### Screening of crystals of three elements for a given effective hole mass

Which of 12 crystals of three elements has an effective hole mass of 0.383 mₑ, within 0.080 mₑ? Candidates are run in turn with r2SCAN in VASP.

The candidates and their band gaps, as obtained in earlier calculations, are listed here.

```
candidate         band gap (eV)
ZnSiN2 (P3m1)              1.18
Ca2AuN (Heusler)           0.47
Sc2H2C (I-4m2)             1.04
Zr3HfSe8 (Amm2)            0.71
ZnCS3 (R-3c)               0.77
Sr3As2O8 (R-3m)            4.90
Mg2TeS (P-4m2)             2.19
Al4As3P (Cm)               2.08
Ga4GeO8 (C2/m)             2.96
K3SeF (Pm-3m)              2.95
MgB2H8 (P4_2nm)            5.82
GeSnO4 (P2_1/c)            1.85
```

Earlier results for crystals of three elements show that those with a larger band gap mostly have a larger effective hole mass. This guides the choice of candidates.

1. The search begins with Ga4GeO8, for which the result is 3.186 mₑ.
2. The value exceeds the target. Next is Zr3HfSe8, which has a smaller band gap (0.71 eV). Result: 0.316 mₑ.

This crystal meets the target, and no further candidates need to be checked.